## A target ionisation energy among films with (110) faces

Which of 11 films with (110) faces has an ionisation energy of 4.1 eV, within 0.1 eV? The ionisation energy is calculated for one candidate at a time, with PBEsol in Quantum ESPRESSO. Earlier calculations give the band gap of each candidate. The table below lists them.

| candidate | crystal structure | film | band gap (eV) |
|---|---|---|---|
| NbBO4(110) | I4_1/amd | 6.6 Å | 2.8 |
| AlN(110) | – | 11 Å, Al at the surface | 2.6 |
| Ga2BiSb(110) | – | 9 Å, Bi at the surface | 0.3 |
| Cs2PdF6(110) | Fm-3m | 9.5 Å | 2.0 |
| ZrNF(110) | half-Heusler | 3.6 Å | 3.5 |
| SiGe(110) | zinc blende | 7.9 Å, H-capped | 1.1 |
| Cu5I2Cl3(110) | – | 9 Å, I at the surface | 0.8 |
| GaP(110) | zinc blende | 5.8 Å | 0.3 |
| CdS(110) | zinc blende | 10.3 Å | 1.5 |
| SnO2(110) | rutile | 6.8 Å | 1.2 |
| Al2SbAs(110) | – | 9 Å, As at the surface | 0.8 |

Among films with (110) faces, a larger band gap mostly goes with a higher ionisation energy, according to earlier results. The search made use of this. The search starts with SiGe(110). The result is 4.5 eV. The result is too high. The next crystal, Cu5I2Cl3(110), has a smaller band gap of 0.8 eV. It yields 4.6 eV. Cu5I2Cl3(110) does not follow the rule of thumb. Its result lies further from the target. Other factors besides the band gap play a part. The search continues. As the value is too high, the next candidate should have a smaller band gap. For Ga2BiSb(110), with 0.3 eV, the calculation gives 4.1 eV. This crystal is the one sought. The search needed three runs in total.